## Finding the pressure that gives CoNiPt2Si2 (R3m) the wanted volume per atom

I want to find the pressure at which CoNiPt2Si2 (R3m) has a volume per atom of 13.731 Å³, to within 0.040 Å³. The runs use PBEsol in GPAW. The calculations can be set up at 0, 3, 6 and 12 GPa, and at no other settings.

The first run, at 0 GPa, gives 14.143 Å³. The value so far is too high. Since pressure lowers the volume per atom, the next run moves to 6 GPa, which gives 13.741 Å³. The result is within the tolerance, so no further runs are needed. The search took two runs in total.